**Target volume per atom for ZrGeO4 (Cmmm): search over the strain along [100] under uniaxial stress**

Calculations with PBEsol in VASP are used to find at which strain along [100] under uniaxial stress the volume per atom of ZrGeO4 (Cmmm) comes to 11.27 Å³, within 0.01 Å³. Only the settings 0, +1, +2 and +3 % can be used.

A first calculation at 0 % yields 11.13 Å³.

The last result is too low, and stretching a crystal usually gives it more volume. The next setting is +2 %. It yields 11.27 Å³. This lies within the tolerance. The search stops here, after two runs.